The question is which of 11 crystals that contain silicon has a formation energy of −2.83 eV/atom within 0.10 eV/atom. To answer it, we calculate the formation energy with r2SCAN in VASP, taking the candidates one by one.

Before starting, we list the volume per atom of each candidate, which is known from earlier calculations.

| candidate | structure | volume per atom (Å³) |
|---|---|---|
| LuNbSiGeO8 | I-4m2 | 11.3 |
| MgSiO3 | R-3c | 10.4 |
| Si3Sn2O10 | Imm2 | 26.0 |
| ZrTa3Si4 | Pmmm | 16.3 |
| NiPtSi2 | Pmn2_1 | 13.6 |
| Ti3MoSi2Ge2 | Pmm2 | 15.4 |
| SiGeS4 | I-4 | 23.2 |
| Zr2TiNbSi8 | Pmm2 | 15.6 |
| Ti2TaVSi4Ge4 | C222 | 14.6 |
| TiNbSiGeO8 | I-4m2 | 10.7 |
| Pd4Pt2Si3 | Amm2 | 14.4 |

Our choice is guided by earlier results for crystals that contain silicon, in which a larger volume per atom mostly went along with a higher formation energy.

The first candidate is ZrTa3Si4, and the calculation gives a formation energy of −0.28 eV/atom.

As the last result is too high, we pick MgSiO3, whose volume per atom of 10.4 Å³ is smaller, and find −2.80 eV/atom.

That falls within the tolerance, so the search ends here with this crystal after two runs.